We look among 12 crystals of space group R3m that contain nitrogen for one with a transverse speed of sound of 3.68 km/s, within 0.06 km/s. Each candidate is calculated separately with PET-OMAD-S in UPET 0.3.1. Below is the mean atomic mass of each candidate, known before the search starts.

```
candidate    mean atomic mass (u)
Mg4SiSn3N8                  37.09
HgSiN2                      64.17
Ga2In2AsN3                  60.75
Ga4InN5                     46.37
HfVCN                       63.86
Zr3Ta2Nb2N7                 65.67
MgSnN2                      42.76
Ti3Ta2Nb2N7                 56.38
Y2Sc2GaN5                   40.75
ScAlN2                      24.99
Hf3Ta2Nb2N7                 84.37
AlGa3InN5                   42.10
```

Earlier results for crystals of space group R3m that contain nitrogen show that those with a higher mean atomic mass mostly have a lower transverse speed of sound. We use this to decide which candidate to try next. We start with Hf3Ta2Nb2N7 and obtain 3.29 km/s. The result is below target, so HgSiN2, with a lower mean atomic mass of 64.17 u, is next. It gives 2.57 km/s. Against the expected trend, HgSiN2 takes us further from the target. The mean atomic mass alone does not decide the outcome, and we go on. With the value too low, the next choice is Mg4SiSn3N8, which has a lower mean atomic mass of 37.09 u and gives 3.67 km/s. So this is the crystal we were looking for.